Identifying a crystal of suitable change in volume per atom among point defects in crystals that contain sulfur

This section searches 11 point defects in crystals that contain sulfur for a change in volume per atom of 4.3 %, with a tolerance of 0.1 %. Each candidate is calculated in turn with PBE+D3(BJ) using VASP 6.6.1. The following table reports the distance to the site's neighbours of each candidate from earlier calculations.

| candidate | crystal structure | defect | mean distance to neighbours (Å) |
|---|---|---|---|
| Sn3SeS5 | P3m1 | Te-doped, cell of 36 atoms | 2.87 |
| SnS2 | CdI2 type | 25% Al, −2.4% biaxial strain in the (0001) plane | 2.43 |
| TiMoSe2S2 | P-6m2 | Br-doped, cell of 24 atoms | 2.64 |
| NbSbS4 | P-6m2 | W-doped, cell of 24 atoms | 2.44 |
| Sb2S3 | R-3m | I-doped, cell of 35 atoms | 3.14 |
| Ga3InS4 | P3m1 | 16.7% Ge | 2.41 |
| Al4Se3S | P3m1 | Fe-doped, cell of 32 atoms | 2.38 |
| Sb4Se3S3 | P2_1/m | 6.25% Cd | 2.82 |
| MoSeS | P-3m1 | Br-doped, cell of 24 atoms | 2.61 |
| Sc2CuSeS3 | P-6m2 | Sb-doped, cell of 28 atoms | 2.89 |
| HfSnSe3S | P3m1 | Cl-doped, cell of 24 atoms | 2.78 |

For point defects in crystals that contain sulfur, earlier results indicate that the distance to the site's neighbours and the change in volume per atom mostly rise together: a larger distance to the site's neighbours tends to accompany a larger change in volume per atom. The choice of candidates follows this. Starting with Br-doped TiMoSe2S2, the change in volume per atom is found to be 2.5 %. The result lies below the target. The search therefore moves to Cl-doped HfSnSe3S, whose distance to the site's neighbours is larger at 2.78 Å, and obtains 1.5 %. The result for Cl-doped HfSnSe3S moved away from the target, against the rule of thumb, so the distance to the site's neighbours does not account for everything. The search continues. To raise the value, the next candidate is Sb-doped Sc2CuSeS3, with a larger distance to the site's neighbours of 2.89 Å. Its result is 0.7 %. Against the rule of thumb, the result for Sb-doped Sc2CuSeS3 lies further from the target. The distance to the site's neighbours alone does not determine the outcome, so the search proceeds. To raise the value, the next candidate is I-doped Sb2S3, with a larger distance to the site's neighbours of 3.14 Å. Its result is 4.3 %. This crystal fulfils the condition, which concludes the search.